For Lu2S3 (R-3c), the share of S replaced by O is varied until the calculated volume per atom equals 22.341 Å³ within 0.400 Å³. All runs use PBEsol in VASP. Calculations are available only at the settings 0, 16.7, 66.7, 83.3 and 100 %.

Starting at 83.3 %, the calculation produces 14.983 Å³. The first result falls short of the target. To learn which way the value changes, a second run is made at 16.7 %, and it yields 21.129 Å³. From the last two runs, a linear estimate puts the target at roughly 4 %. At 0 %, the nearest setting available, the result is 23.130 Å³. The search ends without a suitable setting. The target of 22.341 Å³ falls between the results for the neighbouring settings 0 % and 16.7 %, yet both lie outside the tolerance. The nearest result is that of 0 %, at 23.130 Å³, and linear interpolation places the target at about 7 %.